**Finding a desired band gap among crystals of space group P2/m**

We search 8 crystals of space group P2/m for a band gap of 0.508 eV. The tolerance is 0.100 eV. Candidates are calculated one after the other with HSE06@PBE in GPAW. We used structures relaxed with rev-vdW-DF2. The mean atomic mass is known for every candidate. It is listed below.

| candidate | mean atomic mass (u) |
|---|---|
| SnPbBr4 | 108 |
| MgZnBr4 | 68 |
| ZnCdBr4 | 83 |
| HfPtSe4 | 115 |
| PtSnSe2S2 | 89 |
| CdPbBr4 | 107 |
| MgZnI4 | 100 |
| ZrPtS4 | 69 |

The choice follows a trend from earlier results for crystals of space group P2/m: where the mean atomic mass is higher, the band gap is mostly smaller.

For ZrPtS4, the first candidate, the band gap is 1.220 eV. Since the value is too high, we try PtSnSe2S2. Its mean atomic mass of 89 u is higher. The result is 0.637 eV. Too high, so a crystal with a higher mean atomic mass is tried: MgZnI4, at 100 u, which gives 2.822 eV. The result for MgZnI4 moved away from the target, against the rule of thumb. So mean atomic mass is not all that counts. The search goes on. Since the value is too high, we try HfPtSe4. Its mean atomic mass of 115 u is higher. The result is 0.461 eV. This crystal matches the target of 0.508 eV. No further candidates are needed.